A target maximum zone-centre phonon frequency without LO shift among crystals that contain bismuth

This search runs through 11 crystals that contain bismuth one by one. It stops at a maximum zone-centre phonon frequency without LO shift of 88.41 cm⁻¹, within 20.00 cm⁻¹. All calculations use PBEsol in Quantum ESPRESSO 7.5.

Known values of the mean nearest-neighbour distance, from earlier calculations, are as follows:

| candidate | mean nearest-neighbour distance (Å) |
|---|---|
| AgBiO2 (P6_3/mmc) | 2.12 |
| NaTi2BiO6 (P4mm) | 1.95 |
| Ca4Bi2O (I4/mmm) | 2.68 |
| SrBi2O6 (P-31m) | 2.17 |
| CsBiO3 (cubic perovskite) | 2.35 |
| Cs2AgBiCl6 (Fm-3m) | 2.87 |
| AlGaBiP (P3m1) | 2.46 |
| BiCN2F (Cmcm) | 1.68 |
| YBi (CsCl type) | 3.32 |
| Li3Bi (P6_3/mmc) | 2.74 |
| ScBiTeO2 (I4mm) | 2.39 |

For crystals that contain bismuth, mean nearest-neighbour distance and maximum zone-centre phonon frequency without LO shift tend to move in opposite directions. Earlier results show a larger mean nearest-neighbour distance mostly paired with a lower maximum zone-centre phonon frequency without LO shift. This steers the choice.

The opening candidate, CsBiO3, yields 390.73 cm⁻¹. The result is too high. Next is Ca4Bi2O, with a larger mean nearest-neighbour distance (2.68 Å). It gives 313.39 cm⁻¹. Too high. Li3Bi, with a larger mean nearest-neighbour distance of 2.74 Å, comes next. It yields 404.06 cm⁻¹. The result for Li3Bi moved away from the target. This goes against the rule of thumb. The mean nearest-neighbour distance alone does not decide the outcome. As the result is too high, Cs2AgBiCl6 was taken next because of its larger mean nearest-neighbour distance, 2.87 Å, and it gives 274.03 cm⁻¹. The value lies above the target. A candidate with a larger mean nearest-neighbour distance is needed. YBi, at 3.32 Å, gives 98.22 cm⁻¹. This crystal meets the target of 88.41 cm⁻¹. The search stops.